The aim is to find which of 10 crystals of space group R3m has an elastic constant C33 of 266.9 GPa within 10.0 GPa. Calculations with MACE-MPA-0 in MACE 0.3.16 treat the candidates one after the other. For each candidate, the mean nearest-neighbour distance is known from earlier calculations, as the following table shows.

```json
[
  {"candidate": "MoSiC2", "mean nearest-neighbour distance (Å)": 1.928},
  {"candidate": "NaSbTeSe", "mean nearest-neighbour distance (Å)": 3.010},
  {"candidate": "ZrHfAl4C5", "mean nearest-neighbour distance (Å)": 2.093},
  {"candidate": "SrNb3C6", "mean nearest-neighbour distance (Å)": 1.746},
  {"candidate": "CuGeAsSe", "mean nearest-neighbour distance (Å)": 2.398},
  {"candidate": "Ti7NbC4", "mean nearest-neighbour distance (Å)": 2.108},
  {"candidate": "B5As2P3", "mean nearest-neighbour distance (Å)": 1.989},
  {"candidate": "Cu4SnAs10", "mean nearest-neighbour distance (Å)": 2.433},
  {"candidate": "SrHfO2", "mean nearest-neighbour distance (Å)": 2.140},
  {"candidate": "YSc3AlN5", "mean nearest-neighbour distance (Å)": 2.240}
]
```

The choice of candidates follows a trend seen in earlier results for crystals of space group R3m. In these, a larger mean nearest-neighbour distance usually comes with a lower elastic constant C33.

MoSiC2 comes first, with a calculated elastic constant C33 of 297.2 GPa.

Since the result is too high, the next candidate has a larger mean nearest-neighbour distance. B5As2P3 (1.989 Å) gives 344.2 GPa.

Contrary to the rule of thumb, B5As2P3 takes the value further from the target. The mean nearest-neighbour distance evidently does not decide the outcome alone, and the search goes on. A larger mean nearest-neighbour distance should lower the result, so we calculate SrHfO2, with 2.140 Å, and find 141.8 GPa.

A straight line through the last two results puts the target at a mean nearest-neighbour distance of about 2.047 Å. Of the remaining candidates, ZrHfAl4C5 comes closest (2.093 Å) and gives 340.8 GPa.

The result lies above the target, which points to Ti7NbC4 with its larger mean nearest-neighbour distance of 2.108 Å. It yields 273.8 GPa.

This crystal is therefore the one we look for, and the search ends.